# MgSnO2 (Imma): choosing the biaxial strain in the (001) plane to reach a target volume per atom

Using vdW-DF-C09 in SIESTA, we look for the biaxial strain in the (001) plane at which the volume per atom of MgSnO2 (Imma) equals 16.63 Å³ to within 0.03 Å³. For this question the available settings are 0, +1, +2 and +3 %. Intermediate values cannot be run.

Our starting point is 0 %, which gives 16.40 Å³. The result so far is too low, and stretching a crystal usually gives it more volume. On that basis the search continues with +2 %, which returns 16.68 Å³. The target lies between the results at 0 % and +2 %, so we try +1 %, which lies between them. It gives 16.53 Å³. Between the neighbouring settings +1 % and +2 % the result crosses the target of 16.63 Å³, but neither run is within the tolerance. We therefore report the closer one, +2 %, with 16.68 Å³. A straight line through the two results suggests the target lies at about +1.7 %.